### Pressure at which Cd4SeS3 (Cm) attains the wanted lattice parameter c

For Cd4SeS3 (Cm), the pressure giving a lattice parameter c of 7.1292 Å within 0.0100 Å is located with PBE calculations in GPAW 26.7.0. Results can be obtained at 0, 2, 4 and 6 GPa and at no intermediate or additional settings.

A first run is made at 4 GPa, giving 7.1661 Å. It is known that pressure usually shortens the lattice parameters. With the current value too high, 6 GPa was therefore chosen next, and 7.0951 Å was obtained. No setting meets the target. The target of 7.1292 Å lies between the results for the neighbouring settings 4 GPa and 6 GPa, but neither result is within the tolerance. The closest is 6 GPa, with 7.0951 Å. A straight-line interpolation between the two reaches the target at about 5.0 GPa.